The aim is to establish, by PBEsol calculations in VASP, the pressure at which the minimum direct gap of Al2GaInO6 (R3) equals 3.581 eV to within 0.010 eV. Calculations can only be run at the following settings: 0, 2, 4 and 6 GPa.

A first calculation at 0 GPa yields 3.351 eV.

Starting from an extreme setting produced a value that is too low, so every remaining candidate lies on the opposite side. Running 2 GPa next yields 3.432 eV.

On a linear estimate the target lies at roughly 5.7 GPa, so the next run was at 6 GPa. It gives 3.583 eV.

The value falls within tolerance, which concludes the search after three runs.

The runs described above are listed below in the order in which they were carried out.

```
pressure (GPa)  minimum direct gap (eV)
0                                 3.351
2                                 3.432
6                                 3.583
```